# Finding the strain along [010] under uniaxial stress at which WMoO6 (P2_1/m) reaches a target mean nearest-neighbour distance

The question: at which strain along [010] under uniaxial stress does the mean nearest-neighbour distance of WMoO6 (P2_1/m) reach 1.782 Å, within 0.001 Å? We answer it with rev-vdW-DF2 calculations in VASP 6.6.1. The setting is limited to a fixed set. It can take -2.4, -1.6, -0.8 and 0 %, and nothing in between.

First run: 0 %. Result: 1.788 Å. We try -0.8 % next, because the value is too high and stretching a crystal usually moves its atoms apart. The run gives 1.785 Å.

The linear estimate from the last two runs is about -1.60 %. We take -1.6 %, the closest available setting. The result is 1.782 Å. This is within the tolerance. The search ends after three runs.